# Crystals that contain lithium screened by formation energy

Which of 12 crystals that contain lithium had a formation energy of -2.77 eV/atom, to within 0.10 eV/atom, was determined by calculating one candidate at a time with MACE-MPA-0 in MACE 0.3.16. Earlier calculations had already given the volume per atom of every candidate. These values were as follows.

\begin{tabular}{lr}
\hline
candidate & volume per atom (Å³) \\
\hline
Na5Li3O4 (P-43m) & 12.609 \\
LiLa5Si4 (Amm2) & 27.866 \\
LiTaO3 (R3c) & 10.866 \\
Li3FeN2 (Ibam) & 9.272 \\
Li5SbO (F-43m) & 17.153 \\
SrLi2Ta2S7 (I4/mmm) & 21.847 \\
Li2TmIn (Heusler) & 19.712 \\
LiTiO2 (P4/mmm) & 9.012 \\
Li2MgNb2O7 (I4/mmm) & 12.183 \\
Li2LaCd (Heusler) & 23.479 \\
Li2PdO2 (C2/m) & 10.757 \\
LiNb2O5 (Pmmn) & 12.886 \\
\hline
\end{tabular}

Earlier results for crystals that contain lithium had shown that those with a larger volume per atom mostly had a higher formation energy. This guided the choice of candidates.

The search started with LiNb2O5, for which the result was -2.56 eV/atom. The result exceeded the target, and Li2MgNb2O7, whose volume per atom was 12.183 Å³, was chosen for its smaller volume per atom. It gave -2.48 eV/atom. Contrary to the rule of thumb, Li2MgNb2O7 gave a result further from the target. The volume per atom evidently did not decide everything, and the search continued. A result that high called for a smaller volume per atom. The next candidate, Li2PdO2, with a volume per atom of 10.757 Å³, gave -1.25 eV/atom. With Li2PdO2, the result went the wrong way despite the rule of thumb, which showed that the volume per atom alone did not settle the matter. The search was continued. Since the value was above the target, the search moved to a smaller volume per atom with LiTiO2, at 9.012 Å³, which gave -2.71 eV/atom. This crystal was the one sought, and no further candidates were examined.